Which of 13 crystals of space group Fm-3m has a maximum zone-centre phonon frequency without LO shift of 528.17 cm⁻¹, to within 30.00 cm⁻¹? I answer it with PBEsol in VASP 6.6.1, one candidate after another.

Earlier calculations give the volume per atom for each candidate, listed below.

\begin{tabular}{lr}
\hline
candidate & volume per atom (Å³) \\
\hline
Cs2InAgBr6 & 32.5 \\
Li2TlBiCl6 & 35.0 \\
Ba2YBiO6 & 15.7 \\
ZrSnPb2O6 & 13.9 \\
Ba2ZnWS6 & 22.0 \\
Sr2OsH6 & 12.0 \\
Ca3Al & 30.1 \\
Cs2AgBiBr6 & 35.0 \\
Ca6ZrO8 & 14.3 \\
BaCaZr2O6 & 14.3 \\
Cs2AgSbCl6 & 29.5 \\
BaTi2PbO6 & 12.4 \\
Sr2HfSiO6 & 11.5 \\
\hline
\end{tabular}

The choice follows a trend from earlier results for crystals of space group Fm-3m: a larger volume per atom mostly comes with a lower maximum zone-centre phonon frequency without LO shift. BaCaZr2O6 goes first, at 835.01 cm⁻¹. Too high, so I move to a larger volume per atom. Ba2ZnWS6 has 22.0 Å³ and comes out at 447.57 cm⁻¹. Too low, so I move to a smaller volume per atom. Ba2YBiO6 has 15.7 Å³ and comes out at 713.38 cm⁻¹. After three runs, the search ends without a match. The results so far and the rule behind the search point to a crystal with a volume per atom between 15.7 Å³ and 22.0 Å³, but none of the untried candidates lies in that range. The closest value comes from Ba2ZnWS6, at 447.57 cm⁻¹.